**Finding the biaxial strain in the (0001) plane at which Fe6SnAs (P-6m2) reaches a target mean nearest-neighbour distance**

To find the biaxial strain in the (0001) plane that gives Fe6SnAs (P-6m2) a mean nearest-neighbour distance of 2.516 Å (within 0.002 Å), I ran a series of PBE calculations in VASP 6.6.1. Of all the settings one might want, only -3, -2, -1 and 0 % can actually be computed.

At 0 % the result is 2.544 Å.

Here it helps to recall that stretching a crystal usually moves its atoms apart. The value is currently too high, so the next run uses −2 % and gives 2.515 Å. That counts as a match for the target, and the search is finished after two runs.